This search goes through 10 crystals that contain gallium one at a time, calculating the band gap with LDA in VASP, until one reaches 2.67 eV within 0.10 eV.

Earlier calculations give the following values of formation energy for the candidates.

| candidate | structure | formation energy (eV/atom) |
|---|---|---|
| AlGa2In2N5 | R3m | -0.3925 |
| ScAl4GaN6 | P3m1 | -1.5748 |
| GaCuO2 | R3m | -1.3422 |
| Al2GaAsN2 | Imm2 | -0.8869 |
| AlGaInAs3 | Cm | -0.3195 |
| Ga2SbP | R3m | -0.1849 |
| La2GaBO6 | Fm-3m | -2.9270 |
| GaSi | I-4m2 | 0.2110 |
| K2Ga3 | I4/mmm | -0.1898 |
| Lu2AlGaO6 | P-6m2 | -3.3779 |

For crystals that contain gallium, earlier data show a smaller band gap mostly accompanying a higher formation energy. That trend informs which candidate comes next. First up is Al2GaAsN2, which gives 0.00 eV. As the result is below the target, the next candidate should have a lower formation energy. Lu2AlGaO6, at -3.3779 eV/atom, comes out at 2.83 eV. Linear estimate from the last two results: a formation energy of about -3.2371 eV/atom. The closest remaining candidate is La2GaBO6, at -2.9270 eV/atom, which gives 3.27 eV. Against expectation, La2GaBO6 lands further from the target. Formation energy is evidently not the only factor, and the search continues. As the result is above the target, the next candidate should have a higher formation energy. ScAl4GaN6, at -1.5748 eV/atom, comes out at 2.64 eV. This crystal meets the target of 2.67 eV, so no further candidates need checking.